The aim is to find, by calculation with PBE in CP2K, the pressure for which the density of ReO3 (ReO3 type) equals 7.48 g/cm³ within 0.03 g/cm³. Calculations are available at 0, 5, 10 and 20 GPa and at no other settings.

A first calculation is made at 10 GPa and returns 7.60 g/cm³. So far the result is too high. It is known that pressure raises the density, and this points the search toward 0 GPa. The value there is 7.32 g/cm³. A straight line through the last two runs reaches the target at about 5.7 GPa. The nearest available setting is 5 GPa, which gives 7.47 g/cm³. The target of 7.48 g/cm³ is thereby met within the tolerance, after three runs in all.

In the table below, the runs are listed once more, in the order in which they were performed.

| pressure (GPa) | density (g/cm³) |
|---|---|
| 10 | 7.60 |
| 0 | 7.32 |
| 5 | 7.47 |